Task: among 12 crystals that contain magnesium, find one with a density of 2.24 g/cm³ ± 0.10 g/cm³. Candidates are calculated one by one with PBE in VASP.

Candidates and their mean atomic masses, known in advance:

```json
[
  {"candidate": "MgCd2SnO4", "structure": "Amm2", "mean atomic mass (u)": 53.98},
  {"candidate": "MgCdTe2", "structure": "P3m1", "mean atomic mass (u)": 97.98},
  {"candidate": "Mg14ZnAl", "structure": "Amm2", "mean atomic mass (u)": 27.04},
  {"candidate": "Mg3CuO4", "structure": "Pm-3m", "mean atomic mass (u)": 25.06},
  {"candidate": "Mg2Zn2TeSe2S", "structure": "Fmm2", "mean atomic mass (u)": 62.12},
  {"candidate": "Mg2PbN2", "structure": "P-3m1", "mean atomic mass (u)": 56.76},
  {"candidate": "Mg2ZnN2", "structure": "P-3m1", "mean atomic mass (u)": 28.40},
  {"candidate": "Sr3CaMg8", "structure": "P3m1", "mean atomic mass (u)": 41.45},
  {"candidate": "MgZnCd2Te4", "structure": "I-4", "mean atomic mass (u)": 103.11},
  {"candidate": "CaMg3F8", "structure": "Pm-3m", "mean atomic mass (u)": 22.08},
  {"candidate": "Rb2Mg2BiSb", "structure": "P4mm", "mean atomic mass (u)": 91.71},
  {"candidate": "MgCuO2", "structure": "P3m1", "mean atomic mass (u)": 29.96}
]
```

For crystals that contain magnesium, a higher mean atomic mass has mostly been found together with a higher density in earlier results. The next candidate was selected on this basis. First run, MgCdTe2: density 4.60 g/cm³. Too high. Next is Sr3CaMg8, whose mean atomic mass is lower (41.45 u). Result: 2.25 g/cm³. With this result the search ends, since this crystal is the one being looked for.